The task is to find the shear strain ε_xy at which the energy above the undeformed crystal of InAs (zinc blende) reaches 2.9 meV/atom, within 0.2 meV/atom. Each run is an r2SCAN calculation in the unnamed plane-wave code. The set of permitted settings is limited to +0.57, +0.86, +1.14, +1.43, +1.71 and +2 %.

A first calculation at +1.14 % gives 1.8 meV/atom. +1.71 % is chosen next because the value is too low and the energy rises as the crystal is deformed further. The calculation returns 3.9 meV/atom. Between +1.14 % and +1.71 % the result crosses the target, so +1.43 % is tried next and gives 2.8 meV/atom. The target of 2.9 meV/atom is met within the tolerance after three runs.